Task: find the biaxial strain in the (0001) plane that gave VCrTe2Se2 (P-6m2) a density of 6.82 g/cm³, to within 0.02 g/cm³. The calculations were done with rev-vdW-DF2 in VASP. Runs could be carried out only at -3, -1.5, 0, +1.5 and +3 %, so the search was restricted to these settings.

At 0 %, the first calculation gave 6.58 g/cm³. Given a value that was too low, and given that stretching a crystal usually lowers its density, the search moved to -1.5 %. The calculation returned 6.71 g/cm³. Treating the last two results as lying on a straight line gave an estimate of about -2.8 %, so the next run was made at -3 %, yielding 6.83 g/cm³. This fell within the tolerance, so the search was complete after three runs.